**Determination of the pressure that yields a prescribed mean nearest-neighbour distance in InCuC2O6 (R-3)**

The pressure at which the mean nearest-neighbour distance of InCuC2O6 (R-3) reaches 1.4634 Å, within 0.0005 Å, is sought here by calculations with PBEsol in the unnamed plane-wave code. The settings considered here are restricted to 0, 1.5, 3 and 4.5 GPa.

The search is begun at 1.5 GPa, where 1.4696 Å is found. It is known that pressure usually brings the atoms closer together. With the current value too high, the calculation was therefore repeated at 4.5 GPa, which yielded 1.4636 Å. The target is thus reached within the tolerance, and the search was completed after two runs.